At which strain along [010] under uniaxial stress does the mean nearest-neighbour distance of WMoTe4 (P2_1/m) come to 2.7216 Å, within a tolerance of 0.0005 Å? To answer this, a series of r2SCAN+D3(BJ) calculations was run in GPAW 26.7.0. Calculations are available only at -3.6, -2.4, -1.2 and 0 %, so the answer can be given only in terms of these settings.

The first run, at 0 %, gives 2.7321 Å. The value obtained so far is too high, and since stretching a crystal usually moves its atoms apart, the next run was placed at −1.2 %, which gave 2.7286 Å. A linear estimate from the two latest runs gives about −3.6 % for the target, and the nearest available setting, −3.6 %, produces 2.7215 Å. This falls within the tolerance around the target of 2.7216 Å, so the search closes after three runs.

The runs described above are collected in the table below, in the order in which they were carried out.

| strain (%) | mean nearest-neighbour distance (Å) |
|---|---|
| 0 | 2.7321 |
| −1.2 | 2.7286 |
| −3.6 | 2.7215 |